ZrN (rock salt): finding the share of Zr replaced by Hf that gives a chosen Young's modulus

We seek the share of Zr replaced by Hf at which the Young's modulus of ZrN (rock salt) comes to 341 GPa, within 1 GPa. Each run is a calculation with PET-OMat-S in UPET. Calculations can be run only at the settings 0, 25, 50, 75 and 100 %.

A first calculation at 25 % gives 333 GPa. The result lies below the target. A single run cannot reveal the trend, so the next run is at 50 %. The value there is 335 GPa.

A further step in the same direction is needed. The run at 75 % gives 341 GPa. This lies within the tolerance. The search ends here.

The table below lists all runs described above in the order in which they were made.

| share replaced (%) | Young's modulus (GPa) |
|---|---|
| 25 | 333 |
| 50 | 335 |
| 75 | 341 |